The aim is to find, among 13 antimony-doped crystals that contain sulfur, one with a substitution energy of 1.0 eV, within 0.1 eV. Candidates are calculated one by one with PBE+D3(BJ) in GPAW 26.7.0.

The table lists the change in volume per atom of every candidate, taken from earlier calculations.

| candidate | crystal structure | defect | change in volume (%) |
|---|---|---|---|
| SnSeS | Cm | Sb-doped, cell of 24 atoms | -0.7 |
| ZrHf2Se3S3 | P3m1 | Sb-doped, cell of 36 atoms | 0.2 |
| HfTeS | P3m1 | Sb-doped, cell of 27 atoms | -0.6 |
| Ga4TeSe2S | P3m1 | Sb-doped, cell of 32 atoms | -0.8 |
| HfNbS4 | P2/m | Sb-doped, cell of 24 atoms | 4.3 |
| TiMoSe2S2 | P-6m2 | Sb-doped, cell of 24 atoms | 3.1 |
| MoSnSe2S2 | P3m1 | Sb-doped, cell of 24 atoms | 2.0 |
| WMoTeS3 | P3m1 | Sb-doped, cell of 36 atoms | 2.0 |
| Sn3Se4S2 | P3m1 | Sb-doped, cell of 36 atoms | -0.2 |
| TaNbSe2S2 | P-6m2 | Sb-doped, cell of 24 atoms | 3.3 |
| WMo3TeS7 | P3m1 | Sb-doped, cell of 36 atoms | 2.1 |
| GaInSeS | R3m | Sb-doped, cell of 28 atoms | 0.7 |
| NbW3S8 | P-6m2 | Sb-doped, cell of 36 atoms | 1.5 |

Trend from earlier results, limited to antimony-doped crystals that contain sulfur: larger change in volume per atom, mostly higher substitution energy. Candidates are picked accordingly.

Run 1 is Sb-doped NbW3S8. Its substitution energy is 2.8 eV. The value is above the target, so Sb-doped HfTeS comes next. Its change in volume per atom, -0.6 %, is smaller, and its result is 1.2 eV. Since the value is above the target, a candidate with a smaller change in volume per atom follows: Sb-doped Ga4TeSe2S, at -0.8 %. Result: 1.0 eV. This crystal meets the criterion, so no further candidates are checked.